# ZnSe (zinc blende): reaching a target lattice parameter a by varying the share of Zn replaced by Be

Target: a lattice parameter a of 5.4455 Å for ZnSe (zinc blende), within 0.0200 Å. The share of Zn replaced by Be is varied. Runs use r2SCAN+D3(BJ) in the unnamed code. Runs are available only at 0, 25, 50, 75 and 100 %.

The search starts at 100 %. The result is 5.1326 Å. The first run sat at an extreme setting and came out too low. That leaves settings on one side only. 75 % is next. It gives 5.2632 Å. A straight line through the last two runs reaches the target at about 40 %. The nearest setting available is 50 %. It gives 5.3867 Å. That step was too small. The next run goes further, to 25 %. It gives 5.5095 Å. No setting meets the target. The target of 5.4455 Å lies between the results for 25 % and 50 %, but neither is within the tolerance. The closest is 50 %, with 5.3867 Å. A straight line between the two results reaches 5.4455 Å at about 38 %.